Goal: find the biaxial strain in the (001) plane that brings the volume per atom of FeNi (Pmmn) to 10.58 Å³ within 0.02 Å³, using PBEsol calculations in VASP 6.6.1. My runs are limited to -2, -1, 0, +1 and +2 %.

My first setting was +1 %, which gives 10.93 Å³. The value so far is too high. Since stretching a crystal usually gives it more volume, I moved to -1 %, which gave 10.69 Å³. From the last two runs, a linear estimate points to about -1.9 %, so I chose -2 % as the nearest available setting. It gives 10.59 Å³. That meets the target within tolerance. I ended the search after three runs.